Minimum direct gap of GaP (zinc blende) versus isotropic strain: search for a target value

The minimum direct gap of GaP (zinc blende) should reach 2.69 eV, within 0.05 eV. The isotropic strain needed for this is found by LDA calculations in the unnamed plane-wave code. Only the settings -3, -2.5, -2, -1.5, -1, 0, +0.5, +1 and +1.5 % are accessible to the calculations.

Starting at 0 %, the result is 1.88 eV. The result falls short of the target, but one run cannot show the direction. A second run, at -2 %, yields 2.39 eV. A linear estimate from the last two runs gives about -3.18 %. The closest setting available is -3 %, which yields 2.66 eV. With the target of 2.69 eV met within tolerance, no further run is needed. The search took three runs.